The question is this. At which volume per atom does the pressure of PbF2 (fluorite) reach -1.4 GPa, within 0.3 GPa? Calculations with HSE06 in the unnamed plane-wave code will answer it. Only the settings 17.042, 17.297, 17.354, 18.007 and 18.513 Å³ can be computed. Values between them are not available.

At 18.513 Å³, the starting point, the value is -3.3 GPa. The current value is too low. We recall that a smaller volume means a higher pressure. This points to 17.354 Å³ as the next setting, and the calculation gives 0.9 GPa. Drawing a straight line through the last two points, we expect the target near 17.989 Å³. The run at 18.007 Å³, the nearest setting, gives -1.6 GPa. This is within the tolerance. No further run is needed.